Dependence of the volume per atom of ZnCu2SnO4 (P-3m1) on biaxial strain in the (0001) plane

The aim is to find the biaxial strain in the (0001) plane at which the volume per atom of ZnCu2SnO4 (P-3m1) reaches 12.85 Å³, within 0.02 Å³. Calculations with rigid-ion Morse in LAMMPS are used to answer this. Because the runs were restricted to -1.5, -1, -0.5 and 0 %, intermediate settings are not considered here.

For the first run, at 0 %, the value obtained is 13.20 Å³. As the result is too high and stretching a crystal usually gives it more volume, the search moves to -1 %. That run gives 12.97 Å³.

A straight line through the last two runs reaches the target at about -1.52 %. The nearest available setting is -1.5 %, which gives 12.86 Å³. Since the target of 12.85 Å³ is met within the tolerance, the search stops here.

The runs described above are listed below in the order in which they were carried out.

```
strain (%)	volume per atom (Å³)
0	13.20
-1	12.97
-1.5	12.86
```